**Which biaxial strain in the (001) plane gives BaSrZr2O6 (Pmm2) the in-plane stress we want?**

The goal is to find the biaxial strain in the (001) plane that brings the in-plane stress of BaSrZr2O6 (Pmm2) to −4.654 GPa, with a tolerance of 0.400 GPa. Each run is a MACE-MPA-0 calculation in MACE. You can only run the calculation at the following settings: -1.5, -0.75, +0.75 and +1.5 %.

The calculation at +0.75 % comes out at 2.259 GPa. We move to −0.75 %, since the value so far is too high and more stretching needs more tensile stress. This run gives −2.305 GPa. A straight line through the last two runs reaches the target at about −1.52 %. The nearest available setting is −1.5 %, which gives −4.484 GPa. This is within the tolerance, so the search ends here.